# Finding the share of Si replaced by Al that gives RuWSi (P-62m) a chosen mean nearest-neighbour distance

We want to find the share of Si replaced by Al at which RuWSi (P-62m) has a mean nearest-neighbour distance of 2.52 Å, give or take 0.01 Å. To get there we run PET-OMat-S calculations in UPET. The list of possible settings is short: 0, 33.3, 66.7 and 100 %. Nothing outside that list can be run.

Starting at 33.3 %, we get 2.47 Å.
That falls short of the target. Since one run can't show the direction, we also try 0 %, which gives 2.45 Å.
That step went the wrong way, so we go to the other side, to 66.7 %. It gives 2.48 Å.
The last step helped but didn't go far enough. At 100 %, further along, we get 2.52 Å.
This is close enough to 2.52 Å, and we can stop after four runs.